Sought: the biaxial strain in the (010) plane that gives ZnPdO2 (Pmna) a strain normal to the plane of -1.956 %, within 0.300 %. All runs were made with MACE-MPA-0 in MACE 0.3.16. No settings other than -2, -1, +1 and +2 % were considered in the calculations.

A first run is made at -2 %. It gives 3.438 %. The next run used +1 %, which gave -1.770 %. This setting was chosen on the side indicated by physics, since a crystal that is stretched in a plane usually gets thinner across it and the preceding value was too high. The target -1.956 % is thereby reached within the tolerance, and no further runs were made.